This search looks for the share of As replaced by Sb that gives Ga2AsP (Pm) a lattice parameter c of 9.83 Å, allowing 0.03 Å. All runs are done in the unnamed plane-wave code with r2SCAN. For this search, runs are limited to 0, 33.3, 66.7 and 100 %.

The search starts at 33.3 %, which gives 9.75 Å. Below target. To find the direction, the next run is made at 100 %, which gives 9.99 Å. A straight line through the last two runs reaches the target at about 56 %. The nearest available setting is 66.7 %, which gives 9.88 Å. Neither 33.3 % nor 66.7 % reaches the tolerance, although the target of 9.83 Å lies between their results and the two settings are neighbours. The search therefore ends without a match. Closest: 66.7 %, with 9.88 Å. By linear interpolation, the target would be reached at about 54 %.